Runs with SOGGA11 in VASP are used to find the biaxial strain in the (10-10) plane that brings the density of InGaZnO4 (R3m) to 6.16 g/cm³, within 0.01 g/cm³. The choice is limited to -1, -0.5, 0, +0.5 and +1 %, since runs are possible only there.

A first run at +0.5 % yields 6.13 g/cm³. The value so far is too low. Since stretching a crystal usually lowers its density, the next setting is 0 %, which gives 6.16 g/cm³. The result is within the tolerance, and no further run is needed.